This section determines, by revTPSS calculations in VASP, the strain along [0001] under uniaxial stress that brings the mean nearest-neighbour distance of Cd2SeS (P3m1) to 2.5891 Å within 0.0006 Å. The set of permitted settings is restricted to 0, +1, +2 and +3 %.

The first run, at 0 %, gives 2.5854 Å.
Present result: too low. Relevant relation: stretching a crystal usually moves its atoms apart. Next setting: +1 %. Result at +1 %: 2.5891 Å.
The result lies within the tolerance, so the search ends here.